The task is to find which of 8 crystals of space group P4/nmm has a bulk modulus of 44.28 GPa, within 5.00 GPa. The bulk modulus is calculated for one candidate at a time with SevenNet-l3i5 in SevenNet 0.13.0. Values of mean nearest-neighbour distance for each candidate, from earlier calculations, are listed below.

| candidate | mean nearest-neighbour distance (Å) |
|---|---|
| AgBiTeO | 2.66 |
| AlInFe2Co4 | 2.50 |
| ThNi2P2 | 2.46 |
| LiAlSi | 2.64 |
| NaAgSe | 2.85 |
| Mg2TeSe | 2.72 |
| SrSbP | 2.67 |
| LiZrSiAs | 2.64 |

In earlier results for crystals of space group P4/nmm, mean nearest-neighbour distance and bulk modulus mostly change in opposite directions. Candidates are chosen accordingly.

1. AgBiTeO is calculated first and gives 67.33 GPa.
2. Above target. Next is Mg2TeSe, with a larger mean nearest-neighbour distance (2.72 Å). Result: 43.78 GPa.

This meets the target of 44.28 GPa, so the search ends with this crystal after two runs.